We sought, among 8 crystals that contain copper, a crystal with a shear modulus of 35.1 GPa, within 1.0 GPa. The shear modulus was calculated for one candidate at a time with SevenNet-0 in SevenNet 0.13.0. The mean nearest-neighbour distance of each candidate, as known from earlier calculations, is listed in the table below.

| candidate | mean nearest-neighbour distance (Å) |
|---|---|
| Cu4SiGeTe6 (Cm) | 2.5731 |
| Mn3Zn4Cu (Im-3m) | 2.6094 |
| ScAlCu2O4 (P312) | 1.8990 |
| Li4CuAgAu2O4 (Fmm2) | 1.9818 |
| ZnCuO2 (P4/mmm) | 2.1197 |
| HfZnCu2S4 (I-42m) | 2.3435 |
| Mn2Cu2SbAs (P2_1/m) | 2.5218 |
| AlInCu2O4 (P2/m) | 1.9085 |

Earlier results for crystals that contain copper show that those with a larger mean nearest-neighbour distance mostly have a lower shear modulus, and this trend was used to guide the choice of candidates.

For HfZnCu2S4, taken first, the result is 18.1 GPa.

The value lies below the target. The next candidate, Li4CuAgAu2O4, has a smaller mean nearest-neighbour distance of 1.9818 Å and yields 23.1 GPa.

As the result falls short of the target, we turned to ScAlCu2O4, whose mean nearest-neighbour distance is smaller (1.8990 Å). The calculated value is 53.0 GPa.

Joining the last two points by a straight line suggests a mean nearest-neighbour distance of roughly 1.9486 Å. We therefore calculated AlInCu2O4 (1.9085 Å), the closest of those left, obtaining 41.4 GPa.

After four runs, the search was stopped without a match. On the basis of the results obtained and the rule used to guide the search, the crystal sought should have a mean nearest-neighbour distance between 1.9085 Å and 1.9818 Å, but none of the untried candidates falls within this range. The closest value found was that of AlInCu2O4, at 41.4 GPa.